**The band gap of crystals that contain aluminium and the search for a target value**

We search 8 crystals that contain aluminium for a band gap of 2.9 eV, within 0.1 eV, and calculate the band gap for one candidate at a time with PBEsol0 in PySCF. Before these calculations, we relax the crystal structures with PBE.

We already know the mean atomic mass of all candidates, as the following table shows.

| candidate | mean atomic mass (u) |
|---|---|
| Al2GaN3 (P3m1) | 27.62 |
| Al4SbP3 (Cm) | 40.33 |
| AlGaCu2S4 (P-3m1) | 44.00 |
| AlGaCu2O4 (P-3m1) | 35.97 |
| AlGaCu2Se4 (P-3m1) | 67.46 |
| InAlSb2 (P-4m2) | 96.33 |
| Al3InP4 (P3m1) | 39.96 |
| Al4SbAsP2 (Cm) | 45.82 |

The choice follows a trend from earlier results. In crystals that contain aluminium, the band gap is mostly smaller when the mean atomic mass is higher. The first candidate is AlGaCu2Se4, and its band gap is 1.7 eV. Since the last value is too low, the next candidate is AlGaCu2S4, with a lower mean atomic mass of 44.00 u. We obtain 2.3 eV. To raise the result, we look for a crystal with a lower mean atomic mass. Al2GaN3, at 27.62 u, gives 4.8 eV. From a linear estimate based on the last two results, we expect the target near a mean atomic mass of 40.07 u. The nearest remaining candidate is Al3InP4, at 39.96 u, which yields 2.8 eV. The result falls within the tolerance, so this is the crystal the search is after.